Among 10 crystals of space group P3m1 that contain oxygen, one with a minimum direct gap of 4.7 eV, within 0.1 eV, is sought. Candidates are calculated one at a time with LDA in GPAW 26.7.0. The structures used here had earlier been relaxed with r2SCAN. The mean atomic mass of each candidate is already known:

| candidate | mean atomic mass (u) |
|---|---|
| Si3GeO8 | 23.7 |
| Si2GePbO8 | 38.7 |
| HfSi2GeO8 | 36.3 |
| WSi2GeO8 | 36.7 |
| ZrSi2GeO8 | 29.0 |
| MgCd2O3 | 49.5 |
| TiSi2GeO8 | 25.4 |
| Lu2YSc3O9 | 47.8 |
| LaLuO3 | 72.4 |
| ZrHfSnO6 | 53.8 |

For crystals of space group P3m1 that contain oxygen, earlier results show that the minimum direct gap is mostly smaller when the mean atomic mass is higher, so the next candidate is chosen with that in mind.

Calculated first, ZrHfSnO6 gives a minimum direct gap of 3.0 eV. That is too low, so a crystal with a lower mean atomic mass comes next: WSi2GeO8, with 36.7 u. It gives 2.5 eV. Against expectation, the value for WSi2GeO8 moves off target. Other factors besides mean atomic mass play a part, and the search goes on. Since the value is too low, Si3GeO8 follows, with its lower mean atomic mass of 23.7 u. The result is 4.7 eV. It is therefore the crystal that was sought, and no further candidates need checking.